This part of the data set asks at which thickness of a film with (111) faces the mean nearest-neighbour distance of Rh (fcc) reaches 2.633 Å, within 0.002 Å. The answer comes from calculations with PBEsol in GPAW 26.7.0. Calculations exist at 4.4, 6.6, 8.8 and 10.9 Å. Settings in between were not run.

The first run, at 4.4 Å, gives 2.617 Å.

The first run used a setting at one end of the available range, and its value came out too low. Only settings on one side of it remain, so the next run uses 6.6 Å. It gives 2.634 Å.

That lies close enough to the target of 2.633 Å, so no further runs are needed.